Target: a mean nearest-neighbour distance of 2.834 Å, within 0.030 Å. Candidates: 13 crystals of space group Pmm2. Method: r2SCAN in the unnamed code, one candidate per run. Each candidate's mean atomic mass is known in advance and listed below.

```
candidate,mean atomic mass (u)
MnFe2Ni6Pt3,92
Al3InSb4,85
Ta2NbVN4,70
ZrNbCN,53
TaNb3N4,64
Au3Pd,174
WMoSiC,80
HfTi2WSi4,71
Al3InN4,31
Ge7Sn,78
BeCdTeSe,82
TiSnPb2O6,68
Pt2WMo,167
```

In earlier results for crystals of space group Pmm2, those with a higher mean atomic mass mostly have a larger mean nearest-neighbour distance. The choice of candidate follows this trend.

The first run, on Ta2NbVN4, yields 2.172 Å. Too low, so the search moves to a higher mean atomic mass and takes Au3Pd (174 u), which yields 2.830 Å. The search ends here. This crystal meets the target of 2.834 Å.